## Finding the share of W replaced by Ta that gives HfW3O8 (C2/m) a target density

We search for the share of W replaced by Ta that brings the density of HfW3O8 (C2/m) to 10.053 g/cm³ ± 0.030 g/cm³. All runs use PBEsol in VASP 6.6.1. The choice of setting is limited to 0, 33.3, 66.7 and 100 %.

The search begins at 100 %, which gives 9.889 g/cm³.

The first run was at an end of the available range, and the result came out too low. This leaves settings on one side only. The next choice is 66.7 %, which gives 10.037 g/cm³.

This value is within the tolerance of the target. The search took two runs in total.